### The minimum direct gap of sheets that contain molybdenum and a search for a set value

Goal: a minimum direct gap of 1.57 eV, within 0.05 eV, among 10 sheets that contain molybdenum. Candidates are calculated singly with LDA in VASP 6.6.1. The mean nearest-neighbour distance of every candidate is already known from earlier calculations. The table lists these values.

| candidate | form | mean nearest-neighbour distance (Å) |
|---|---|---|
| WMoO4 | single layer | 2.0143 |
| MoSe2 | turned 180°, Se over Mo | 2.5060 |
| MoO3 | single layer | 1.7504 |
| WMo3Se4S4 | single layer | 2.4241 |
| Mo2Se3S | single layer | 2.4419 |
| WMoTe3Se | single layer | 2.6043 |
| WMoSeS3 | single layer | 2.4026 |
| MoAsF | 2 layers | 2.2801 |
| WMoO6 | single layer | 1.7768 |
| MoS3 | single layer | 2.1804 |

For sheets that contain molybdenum, earlier results link mean nearest-neighbour distance and minimum direct gap: where the mean nearest-neighbour distance is larger, the minimum direct gap is mostly smaller. This trend guides the choice.

For the first candidate, WMoSeS3, the result is 1.85 eV. The value exceeds the target. A crystal with a larger mean nearest-neighbour distance is next, WMoTe3Se with 2.6043 Å, and it gives 1.20 eV. The linear estimate from the last two results places the target near a mean nearest-neighbour distance of 2.4895 Å. The closest candidate left is MoSe2 (2.5060 Å), which yields 1.58 eV. The match is within the tolerance, so the search over crystals is complete.